We searched for the biaxial strain in the (001) plane that gave W (bcc) a density of 19.088 g/cm³, within 0.030 g/cm³. The calculations used spline MEAM in LAMMPS. We could run the calculations at -3, -2, -1 and 0 % and at no other settings.

A first run at 0 % came out at 18.840 g/cm³. We had a value that was too low. The physics was clear: stretching a crystal usually lowers its density. So -1 % came next. Its result was 19.068 g/cm³. That fell within the tolerance. No further run was needed.